Selection by bulk modulus within a set of crystals of space group Pmmm that contain oxygen

Using PBEsol in VASP, we calculated the bulk modulus for one candidate at a time in order to find which of 10 crystals of space group Pmmm that contain oxygen reaches 267.0 GPa within 3.0 GPa. Earlier calculations provide the mean nearest-neighbour distance of each candidate. These are collected in the following table.

```
candidate   mean nearest-neighbour distance (Å)
TiSiO4                                     1.84
KNaTaNbO6                                  2.15
Si3GeO8                                    1.79
GeSnO4                                     1.95
SiGeO4                                     1.82
TaNbO4                                     2.01
HfGeSn2O8                                  2.00
Si2GeSnO8                                  1.83
BaSrHfTiO6                                 2.16
SiGe2SnO8                                  1.88
```

Among crystals of space group Pmmm that contain oxygen, earlier results show that a larger mean nearest-neighbour distance generally goes with a lower bulk modulus. This trend guided the choice of candidates.

The first candidate, HfGeSn2O8, gave a bulk modulus of 205.1 GPa. To raise the value, a candidate with a smaller mean nearest-neighbour distance was selected. Si3GeO8, with 1.79 Å, gave 277.6 GPa. A straight line through the last two results places the target at a mean nearest-neighbour distance of about 1.82 Å. Of the remaining candidates, SiGeO4 (1.82 Å) comes closest, and it gave 260.9 GPa. The search was therefore concluded without a match. The results, taken together with the guiding rule, place the mean nearest-neighbour distance of the sought crystal between 1.79 Å and 1.82 Å, whereas no remaining candidate lies in that interval. Of the crystals examined, SiGeO4 came nearest, with 260.9 GPa.